The question here is which share of Cl replaced by Br brings the volume per atom of CsPbCl3 (cubic perovskite) to 35.574 Å³ within 0.300 Å³. It is answered with PET-OMAD-S calculations in UPET 0.3.1. The choice is limited to 0, 33.3, 66.7 and 100 %, because runs were possible only at these settings.

The search begins at 66.7 %, and the result there is 38.762 Å³. This lies above the target. To find out which way to go, a second run is made at 0 %, and it gives 35.443 Å³. The result lies close enough to 35.574 Å³ to count as a match, and the search stopped here.